Among 14 crystals of space group Cmm2, we want one whose volume per atom comes to 16.551 Å³, within 0.500 Å³. The calculations use PBEsol in VASP, one candidate at a time. We already have the mean atomic mass for all candidates, as listed here:

<table>
<tr><th>candidate</th><th>mean atomic mass (u)</th></tr>
<tr><td>Hf2TiWO8</td><td>59.72</td></tr>
<tr><td>Zr2GeSnO8</td><td>41.81</td></tr>
<tr><td>ZrSiSn2O8</td><td>40.39</td></tr>
<tr><td>FeCu3Se2S2</td><td>58.57</td></tr>
<tr><td>MgCo3Ni3Sn6</td><td>83.80</td></tr>
<tr><td>MnCdB4H16</td><td>10.31</td></tr>
<tr><td>Mg3ZnSe2S2</td><td>45.04</td></tr>
<tr><td>Hf2NbMoC4</td><td>74.23</td></tr>
<tr><td>Zr2Ta5NbSi4</td><td>107.70</td></tr>
<tr><td>HfSiGe2O8</td><td>39.99</td></tr>
<tr><td>NaYCu5Ir5</td><td>115.89</td></tr>
<tr><td>Zn3CdSe2S2</td><td>66.33</td></tr>
<tr><td>Ba2CaTi3O9</td><td>40.16</td></tr>
<tr><td>Hf2WMoSi8</td><td>71.79</td></tr>
</table>

We can use a trend seen in earlier results for crystals of space group Cmm2. Those with a higher mean atomic mass mostly have a larger volume per atom, which tells us where to look.

For Hf2TiWO8, the first one we try, the volume per atom is 11.617 Å³. To bring the value up, we go to a crystal with a higher mean atomic mass: MgCo3Ni3Sn6, at 83.80 u. This gives 15.762 Å³. The value is below the target. We move to a higher mean atomic mass and pick Zr2Ta5NbSi4, with 107.70 u, which gives 16.487 Å³. We have found our crystal, so the search is finished.